Objective: find the biaxial strain in the (001) plane at which the mean nearest-neighbour distance of CdS (zinc blende) reaches 2.5699 Å within 0.0010 Å. Each run is a PBE calculation in GPAW 26.7.0. Runs are available only at the following settings: 0, +1.5, +3 and +4.5 %.

First run: setting 0 %, result 2.5627 Å. As stretching a crystal usually moves its atoms apart, a value that is too low indicates on which side to continue. The next run uses +3 % and yields 2.5782 Å. A straight line through the two most recent results crosses the target at approximately +1.4 %. Calculated at +1.5 %: 2.5704 Å. This meets the target within the tolerance, which concludes the search.